Which of 14 crystals that contain lead has a mean nearest-neighbour distance of 2.36 Å, within 0.03 Å? We calculate the mean nearest-neighbour distance candidate by candidate with MACE-MPA-0 in MACE 0.3.16.

We start from the mean atomic mass, which is known for all candidates:

```
candidate     structure  mean atomic mass (u)
SrNd4PbO8          Amm2                 71.41
SrHfNbPbO6        F-43m                 66.22
HfPbO3           I4/mcm                 86.74
SiGePbC      I2_12_12_1                 79.98
Sn2Pb4P2O13        Imm2                 63.63
Pb2TeS5            C2/c                 87.79
Si2Ge3Pb           P3m1                 80.21
Pt6PbSb          P4/mmm                187.43
Al2PbO4            Ama2                 46.45
Sc2CuPbO6         P-6m2                 45.67
Zn2GePbO6            R3                 50.66
Cd4PbS5            C2/m                 81.71
BaNb2PbO6        P4/mmm                 62.63
Ba2SnPbO6          C2/m                 69.66
```

Earlier results indicate that, among crystals that contain lead, the mean nearest-neighbour distance is mostly larger when the mean atomic mass is higher. We let this guide the search.

For Sc2CuPbO6, the first candidate, we obtain a mean nearest-neighbour distance of 2.05 Å.

To raise the result, we pick Cd4PbS5, whose mean atomic mass is higher at 81.71 u. The calculation gives 2.74 Å.

A linear estimate from the last two results places the target near a mean atomic mass of 61.86 u. We take BaNb2PbO6, the closest remaining candidate at 62.63 u, and obtain 2.24 Å.

From a linear estimate through the last two points, the target lies at a mean atomic mass of about 67.21 u. SrHfNbPbO6, at 66.22 u, comes closest and returns 2.23 Å.

For SrHfNbPbO6 the value moves the wrong way. The mean atomic mass guides the search only in part, and we continue. To raise the result, we pick Si2Ge3Pb, whose mean atomic mass is higher at 80.21 u. The calculation gives 2.47 Å.

Drawing a straight line through the last two results, we expect the target at a mean atomic mass of about 73.80 u. The nearest candidate left is SrNd4PbO8 (71.41 u), which yields 2.37 Å.

This crystal is the one the search looks for, and the search ends after six runs.